# Finding the pressure at which LiI (rock salt) has a desired change in volume per atom

Calculations with PBE in VASP were used to locate the pressure at which the change in volume per atom of LiI (rock salt) came to −11.31 %, within 0.50 %. Only the settings 1, 2, 3 and 4 GPa were available for the calculations.

The search began at 1 GPa, which gave −4.45 %. An extreme setting was used first, and its result was too high. This left settings on one side only. Of these, 2 GPa was calculated next, with a result of −8.01 %. A linear estimate based on the last two runs gave about 2.9 GPa, and the next calculation was made at the nearest setting, 3 GPa. It gave −10.97 %. This met the target of −11.31 % within the tolerance, completing the search after three runs.